**The strain along [1-100] under uniaxial stress at which ZrCdO3 (R3c) reaches a target transverse strain**

This section records a search for the strain along [1-100] under uniaxial stress that brings the transverse strain of ZrCdO3 (R3c) to 1.1 %, with a tolerance of 0.1 %. All runs use MACE-MPA-0 in MACE. Calculations are available only at the following settings: -3, -1.5, +1.5 and +3 %.

At +3 %, the first run yields −1.1 %.

It is known that a crystal that is stretched in one direction usually shrinks across it. With the current value too low, the next run therefore uses −1.5 % and returns 0.6 %.

A straight line through the last two runs reaches the target at about −2.8 %. The nearest available setting is −3 %, which gives 1.1 %.

That is close enough to 1.1 %, and no further runs are made. In total three runs were needed.